We search for the biaxial strain in the (0001) plane at which the minimum direct gap of HfAl2CdO6 (P-3m1) reaches 1.75 eV within 0.01 eV, computing each run with LDA in GPAW. Runs are possible only at -1.5, 0, +1.5 and +3 %, and the search therefore stays within this set.

Starting at -1.5 %, we find 1.58 eV.

The value from the first run is too low. That run used an extreme setting, so the search moves to the one side left open and tries 0 %. The result is 1.65 eV.

Drawing a straight line through the last two results, we expect the target at about +2.1 %. The run at +1.5 %, the nearest setting, yields 1.74 eV.

This lies within the tolerance, and the search ends after three runs.